Tuning the density of AgGaS2 (I-42d) through the pressure

The task is to find the pressure at which AgGaS2 (I-42d) has a density of 4.853 g/cm³, to within 0.010 g/cm³, using calculations with PBEsol in the unnamed plane-wave code. Only 0, 1, 2 and 4 GPa are available as settings for the runs, and any answer must be chosen from among them.

As a starting point we take 0 GPa, and the result is 4.788 g/cm³.

Our current result is too low, and we know that pressure raises the density. This tells us which side of the range to search, and the next run, with 2 GPa, gives 4.914 g/cm³.

A straight line through the last two runs reaches the target at about 1.0 GPa. The nearest available setting is 1 GPa, and it gives 4.853 g/cm³.

That meets the target of 4.853 g/cm³: at 1 GPa the value is 4.853 g/cm³, and the search ends after three runs.